We search 12 crystals of space group Pm that contain nitrogen for a minimum direct gap of 1.8 eV, within 0.1 eV. Each candidate is calculated in turn with LDA in CP2K. The table below lists the mean nearest-neighbour distance of each candidate from earlier calculations.

| candidate | mean nearest-neighbour distance (Å) |
|---|---|
| Al2GaAsN4 | 1.896 |
| YMgGaSnN4 | 2.027 |
| Y2GaInN4 | 2.068 |
| Y2GaBN4 | 1.809 |
| GaInB2N4 | 1.611 |
| AlGa4In3N8 | 1.954 |
| Ga3InN4 | 1.954 |
| AlIn3N4 | 2.008 |
| Al2GaInN4 | 1.908 |
| SiGe5N8 | 1.786 |
| GaAlN2 | 1.890 |
| Ge2SiN4 | 1.767 |

The choice is guided by earlier results for crystals of space group Pm that contain nitrogen. In these, the minimum direct gap is mostly smaller where the mean nearest-neighbour distance is larger.

The first candidate is AlGa4In3N8. Its minimum direct gap comes out at 0.9 eV. The value is below the target, so we pick a smaller mean nearest-neighbour distance. Y2GaBN4 has 1.809 Å and gives 1.8 eV. This crystal matches the target. No further candidates are needed.